To find which of 12 crystals of space group C2/m that contain tin reached a maximum zone-centre phonon frequency without LO shift of 316.6 cm⁻¹, within 20.0 cm⁻¹, candidates were calculated singly with PBEsol in the unnamed code. Earlier calculations had already given the bulk modulus of each candidate, as listed below.

```json
[
  {"candidate": "NiCuPd2Sn4", "bulk modulus (GPa)": 115.84},
  {"candidate": "Sr4GeSnO8", "bulk modulus (GPa)": 125.87},
  {"candidate": "Ba2Sn3O8", "bulk modulus (GPa)": 102.80},
  {"candidate": "ZnSnO3", "bulk modulus (GPa)": 129.36},
  {"candidate": "Al3Sn", "bulk modulus (GPa)": 65.56},
  {"candidate": "Si4Sn", "bulk modulus (GPa)": 79.08},
  {"candidate": "Al4SnO8", "bulk modulus (GPa)": 167.67},
  {"candidate": "Si3Ge2SnN8", "bulk modulus (GPa)": 254.68},
  {"candidate": "Ce3SnO8", "bulk modulus (GPa)": 188.74},
  {"candidate": "Lu2Sn2O7", "bulk modulus (GPa)": 116.60},
  {"candidate": "GeSn3O8", "bulk modulus (GPa)": 196.59},
  {"candidate": "CaCu2Sn2", "bulk modulus (GPa)": 70.15}
]
```

Previous calculations on crystals of space group C2/m that contain tin had shown a tendency for the maximum zone-centre phonon frequency without LO shift to be higher when the bulk modulus was higher. That tendency guided which candidate came next.

The search began with Ce3SnO8, which gave 553.4 cm⁻¹. With the result too high, the next pick was ZnSnO3, whose bulk modulus was lower at 129.36 GPa. It gave 663.8 cm⁻¹. ZnSnO3 went against the rule of thumb and moved the result away from the target. Other factors besides the bulk modulus were at work, and the search continued. With the result too high, the next pick was Al3Sn, whose bulk modulus was lower at 65.56 GPa. It gave 308.1 cm⁻¹. This crystal met the target, and the search ended there.